**NbAlO4 (Pnc2): adjusting biaxial strain in the (100) plane to reach a chosen maximum zone-centre phonon frequency without LO shift**

At which biaxial strain in the (100) plane does NbAlO4 (Pnc2) have a maximum zone-centre phonon frequency without LO shift of 842 cm⁻¹, within 2 cm⁻¹? We answer this question with MACE-MPA-0 calculations in MACE. For this question, the available settings are -2.25, -1.5, -0.75 and 0 %, and we cannot compute any values in between.

The first run, at 0 %, gives 830 cm⁻¹.

I start at one end of the range, and the result falls short. This leaves settings on one side only. With -1.5 %, the value becomes 855 cm⁻¹.

We fit a straight line to the last two runs and find the target at roughly -0.72 %. Running at -0.75 %, the nearest available setting, gives 842 cm⁻¹.

This lies within the tolerance of the target, so the search ends after three runs.